Effect of biaxial strain in the (001) plane on the birefringence of Ba2HfTiO6 (Fm-3m)

To find the biaxial strain in the (001) plane that gives Ba2HfTiO6 (Fm-3m) a birefringence of -0.018 (within 0.002), we ran a series of PBEsol calculations in VASP. Keep in mind that the calculations are available at -3, -2, -1 and 0 % and at no other settings.

At 0 %, the result is 0.000. Starting from an extreme setting, the first result was too high. Settings on that side are exhausted by definition, so we move inward to -2 %. The result there is -0.023.

Since the results at -2 % and 0 % bracket the target, we try -1 %, which lies between them. The result is -0.011. Neither -2 % nor -1 % gives a result within the tolerance, although the target of -0.018 falls between them and no setting lies in between. The nearer one is -2 %, with -0.023. Linear interpolation suggests the target would be reached at about -1.6 %.